Calculations with PBEsol in VASP were made, one candidate at a time, to find which of 15 crystals that contain gallium reached a density of 4.0 g/cm³, within 0.2 g/cm³.

For all candidates, the mean atomic mass had already been established. It is listed below.

```
candidate	mean atomic mass (u)
Ga2Au4Sn4BiSb (P-42m)	144
Ga8As5P3 (P2)	64
Al2Ga2SbAsP2 (Pm)	57
Ga3In3Sb4As2 (Cm)	99
ScGa2Ni2 (I4/mmm)	60
Al4GaB3Sb8 (Cm)	74
Ga4In4SbAs6P (Pm)	84
Y2AlGaN4 (Cm)	41
AlGaPN (Pmm2)	35
GaBiN2 (P-4m2)	77
Mn2GaCdNi4 (R-3m)	66
CaGaInTe4 (I-4)	105
GaIn2P3 (Cmcm)	65
Sr2Ga2HgO6 (R-3m)	56
Al3Ga4Sb7 (R3m)	87
```

For crystals that contain gallium, a higher mean atomic mass had mostly coincided with a higher density in earlier results, so candidates were selected with this in mind.

Starting with Ga3In3Sb4As2, the density was found to be 5.6 g/cm³. This was too high, so a crystal with a lower mean atomic mass was tried next: Al4GaB3Sb8, with a mean atomic mass of 74 u. It gave 5.0 g/cm³. The result was too high. A candidate with a lower mean atomic mass was therefore chosen, ScGa2Ni2 at 60 u, and it gave 6.8 g/cm³. For ScGa2Ni2 the result went the wrong way, which showed that the mean atomic mass alone did not determine the outcome. The search was nevertheless continued. To bring the value down, the search moved to a lower mean atomic mass: AlGaPN, with 35 u, gave 3.9 g/cm³. This was the crystal that had been sought, and the search ended there.